I looked for the strain along [001] under uniaxial stress at which NbS2Cl2 (C2/m) has a volume per atom of 20.55 Å³, allowing 0.03 Å³ either way, using PBE+D3(BJ) in GPAW. The calculations can only be carried out at -3.6, -2.4, -1.2 and 0 %, so the answer is limited to these settings.

The first run, at 0 %, gave 21.05 Å³. With the result too high, I relied on the fact that stretching a crystal usually gives it more volume. That points towards -1.2 %, which gave 20.89 Å³.

On a straight line through the two latest runs, the target falls at about -3.7 %. The run at -3.6 %, the closest available, gave 20.55 Å³. As this is within the tolerance, no further runs were needed. The search took three runs in total.